The task is to find, among 8 crystals that contain scandium, a crystal whose effective hole mass is 0.9 mₑ, to within 0.1 mₑ. Each candidate is calculated in turn with PBEsol in VASP.

Earlier calculations already give the band gap of each candidate, as listed in the table below.

| candidate | structure | band gap (eV) |
|---|---|---|
| Y2Sc4AlGaN8 | Fmmm | 0.362 |
| Sc2AlN3 | Cm | 1.260 |
| Sc2Al2GaP5 | Imm2 | 1.063 |
| Sc2ZnGeO6 | I4/m | 1.825 |
| Sc5B2N7 | C2/m | 0.608 |
| Sc2InBN4 | R-3m | 1.147 |
| Sc4Cu3AgO8 | R-3m | 2.117 |
| Y6ScInN8 | C2/m | 0.443 |

Since earlier results for crystals that contain scandium show that a larger band gap mostly goes with a larger effective hole mass, we can use the band gap to guide the choice.

1. We begin with Sc2Al2GaP5. Its effective hole mass comes out as 0.5 mₑ.
2. As the value falls short of the target, a crystal with a larger band gap is chosen next. This is Sc4Cu3AgO8, at 2.117 eV, and the result is 0.9 mₑ.

Since the result lies within the tolerance of the target, this is the crystal we were searching for.